Which of 9 films that contain nitrogen has an electron affinity of 2.66 eV, to within 0.07 eV? To answer this, candidates are calculated one after another with revPBE in GPAW 26.7.0. All structures were first relaxed using PBE, and the present calculations were performed on these relaxed structures.

The band gap of each candidate is known from earlier calculations and is listed below.

| candidate | crystal structure | film | band gap (eV) |
|---|---|---|---|
| AlGa2P2N(100) | Imm2 | 7.3 Å | 0.528 |
| GaInAsN(11-20) | P3m1 | 5.6 Å | 0.293 |
| BN(11-20) | wurtzite | 6.4 Å | 3.660 |
| AlGa2N3(010) | Imm2 | 14.3 Å | 2.061 |
| MgSiN2(100) | Pna2_1 | 13.3 Å | 2.260 |
| ZnGeN2(010) | Pna2_1 | 9.7 Å | 1.573 |
| Si3N4(0001) | P6_3/m | 7.3 Å | 1.825 |
| AlGaAsN(11-20) | R3m | 7.1 Å | 0.838 |
| Ga4AsP2N(100) | – | 8 Å, N at the surface | 1.409 |

The choice of candidates is guided by earlier results for films that contain nitrogen, in which a larger band gap mostly accompanies a smaller electron affinity.

1. The first candidate is AlGa2N3(010), with a calculated electron affinity of 3.66 eV.
2. The value is above the target. A larger band gap is therefore sought, and BN(11-20) (3.660 eV) is calculated next, giving 2.68 eV.

The search among the crystals is therefore complete, with this crystal meeting the target of 2.66 eV.